Here is how I looked for the strain along [0001] under uniaxial stress that brings the volume per atom of Ti2GeC (P6_3/mmc) to 13.52 Å³, within 0.01 Å³. All runs used r2SCAN in VASP. Only 0, +1, +2 and +3 % are available as settings for these runs.

At 0 %, the first result was 13.32 Å³. With the current value too low, and given that stretching a crystal usually gives it more volume, the sensible next step was +2 %. It produced 13.45 Å³. Drawing a straight line through the last two results puts the target near +3.1 %, so I went to the closest setting, +3 %, and got 13.52 Å³. That meets the target: at +3 %, the value is 13.52 Å³. It took three runs.